# Target band gap of CdTe (wurtzite): scan over thickness of a film with (10-10) faces

We searched for the thickness of a film with (10-10) faces that brought the band gap of CdTe (wurtzite) to 1.24 eV, within 0.03 eV, using PBE calculations in GPAW 26.7.0. Before these calculations, the structures were relaxed with LDA. Runs were limited to 3.9, 7.9, 11.8 and 15.7 Å, and the answer was sought among these settings only.

We started at 11.8 Å, which gave 1.34 eV. Because the value was too high and one run could not tell the direction, the next run was placed at 7.9 Å. It gave 1.46 eV. The last step went the wrong way, so the next run was made on the other side, at 15.7 Å. It gave 1.24 eV. With this result inside the tolerance, the search was complete after three runs.